## Determination of the biaxial strain in the (0001) plane required for a target density in NbAu2 (P6/mmm)

Calculations at the r2SCAN level with GPAW 26.7.0 were used to find the biaxial strain in the (0001) plane for which the density of NbAu2 (P6/mmm) equals 14.74 g/cm³ to within 0.04 g/cm³. No runs are possible at settings other than 0, +1, +2 and +3 %.

The search was started at +1 %, where 15.22 g/cm³ was found.

The value obtained so far was too high. Since stretching a crystal usually lowers its density, the search moved to +2 %, which gave 14.99 g/cm³.

Linear estimation from the last two runs gives approximately +3.1 %. The calculation was therefore performed at +3 %, the nearest setting available, and gave 14.75 g/cm³.

The condition is fulfilled at +3 %, where 14.75 g/cm³ was found. In total, three runs were required.